I looked for a crystal with a band gap of 2.32 eV, within 0.10 eV, among 11 crystals that contain sulfur, working through them one at a time with PBE+D4 in the unnamed plane-wave code. For every candidate the mean atomic mass was already available, as the table below shows.

```
candidate     structure  mean atomic mass (u)
ZnS           rock salt                  48.7
BeS         zinc blende                  20.5
MoS2                R3m                  53.4
GeS2              I-42d                  45.6
MgS           rock salt                  28.2
BeSO4               I-4                  17.5
Na2S       antifluorite                  26.0
ZrS2          CdI2 type                  51.8
K2S        antifluorite                  36.8
MoS2           P6_3/mmc                  53.4
CuInS2     chalcopyrite                  60.6
```

Since earlier results for crystals that contain sulfur show that a higher mean atomic mass mostly comes with a smaller band gap, I let this guide the choice.

For MgS, the first one I calculated, the result was 2.83 eV.

This was too high, which called for a higher mean atomic mass. I chose K2S at 36.8 u, and the result was 2.39 eV.

That makes this crystal the one being looked for, and the search stops here.